Screening crystals with the half-Heusler structure that contain silicon for a particular minimum optical phonon frequency

Among 10 crystals with the half-Heusler structure that contain silicon, the search is for a crystal with a minimum optical phonon frequency of 263.46 cm⁻¹, allowing 3.00 cm⁻¹. Each candidate's minimum optical phonon frequency is computed in turn with r2SCAN in VASP.

The table below lists the candidates together with their mean nearest-neighbour distance, as obtained in earlier calculations.

| candidate | mean nearest-neighbour distance (Å) |
|---|---|
| PtRhSi | 2.4353 |
| PtIrSi | 2.4436 |
| HfPdSi | 2.6113 |
| HfPtSi | 2.6251 |
| PtMoSi | 2.5519 |
| NiPtSi | 2.4100 |
| MnAgSi | 2.6000 |
| HfNiSi | 2.4866 |
| CoMoSi | 2.3888 |
| IrMoSi | 2.5246 |

Previous results for crystals with the half-Heusler structure that contain silicon reveal that the mean nearest-neighbour distance and the minimum optical phonon frequency tend to move in opposite directions, those with a larger mean nearest-neighbour distance mostly having a lower minimum optical phonon frequency. This helps to narrow the search.

The search starts with HfPtSi, which gives 183.48 cm⁻¹.

With the value below the target, CoMoSi is chosen for its smaller mean nearest-neighbour distance of 2.3888 Å. Its result is 263.40 cm⁻¹.

That matches the target of 263.46 cm⁻¹, so this crystal is the one being looked for.